The band gap of Al2GaN3 (Cm) should come to 4.39 eV, within 0.01 eV. The question is which strain along [100] under uniaxial stress achieves this, and HSE06@PBE calculations in GPAW settle it. The crystal structures were relaxed beforehand with PBE. Runs were possible at a fixed set of values, namely 0, +1, +2 and +3 %.

A first run at 0 % returns 4.47 eV.

Starting at one end of the range gave a value above the target. The search can now only go in one direction. It continues with +1 %. The result there is 4.39 eV. That is within the tolerance, so the search ends here.